## Solving for the biaxial strain in the (001) plane at which Al5Ni3 (P4/mmm) reaches a target strain normal to the plane

We seek the biaxial strain in the (001) plane at which Al5Ni3 (P4/mmm) has a strain normal to the plane of −3.5 %, within 0.3 %. The calculations use PBEsol in VASP. We can run the calculation at -2, -1, +1 and +2 %, and at no other setting.

The search begins at −1 %. This gives 1.5 %.

The value so far is too high. We know that a crystal that is stretched in a plane usually gets thinner across it. The next setting is therefore +1 %. It gives −1.6 %.

A linear estimate puts the target at about +2.2 %. The closest setting we can use is +2 %. This yields −3.3 %.

The target of −3.5 % is met within the tolerance. The search stops here.